# Identification of a crystal with a specified minimum direct gap among crystals that contain boron

The aim is to identify, among 15 crystals that contain boron, one with a minimum direct gap of 1.15 eV within 0.20 eV. The candidates are calculated one after the other with r2SCAN in GPAW. Values of the volume per atom are available from earlier calculations for all candidates and are summarised in the following table.

| candidate | structure | volume per atom (Å³) |
|---|---|---|
| BAs | wurtzite | 13.7 |
| In3BP4 | P-43m | 21.5 |
| BBr3 | P6_3/m | 29.3 |
| InBP2 | P-4m2 | 17.9 |
| InBSbAs | P3m1 | 23.0 |
| Sc2AlBN4 | Pm | 10.0 |
| LiBS2 | R3m | 15.2 |
| AlBPN | P3m1 | 11.5 |
| GaB2As3 | Imm2 | 16.4 |
| MgSnB2O6 | R-3 | 9.6 |
| B2AsP | Pm | 12.7 |
| B3AsP2 | P3m1 | 12.3 |
| Al5BN6 | P3m1 | 9.8 |
| BSb | zinc blende | 17.9 |
| ZrBN2Cl | I-4m2 | 13.7 |

Earlier results for crystals that contain boron show that those with a larger volume per atom mostly have a smaller minimum direct gap. This is used to guide the choice of candidates.

As the first candidate, LiBS2 is taken. Its minimum direct gap comes out as 1.50 eV. A crystal with a larger volume per atom is needed because the last value is too high. The choice falls on GaB2As3 (volume per atom 16.4 Å³), which gives 1.12 eV. This crystal is therefore the one that was sought, and the search ends.